# Finding the biaxial strain in the (0001) plane that gives ZrHf2S6 (R-3) the maximum zone-centre phonon frequency without LO shift I want

To find the biaxial strain in the (0001) plane at which ZrHf2S6 (R-3) has a maximum zone-centre phonon frequency without LO shift of 319 cm⁻¹ (within 1 cm⁻¹), I ran a series of vdW-DF-cx calculations with SIESTA. The choice is restricted to -1, 0, +1 and +2 %, since those are the only settings at which runs can be made.

The search begins at 0 %, which gives 329 cm⁻¹. The value is above the target. With only one run there is no way to know which direction helps, so a second calculation at +2 % follows and yields 319 cm⁻¹. That is within the tolerance of the target, so the search stops here.